### Finding the pressure at which AlGa2P2N (Imm2) reaches a target density

For AlGa2P2N (Imm2), which pressure brings the density to 4.113 g/cm³? We accept a result within 0.030 g/cm³. Calculations are done with PBE, using Quantum ESPRESSO 7.5. The available settings are 0, 5, 10 and 20 GPa. No other values can be run.

First run: 0 GPa. Result: 3.910 g/cm³. The value so far is too low. Since pressure raises the density, the next setting is 5 GPa. It gives 4.094 g/cm³. Close enough. The search stops after two runs.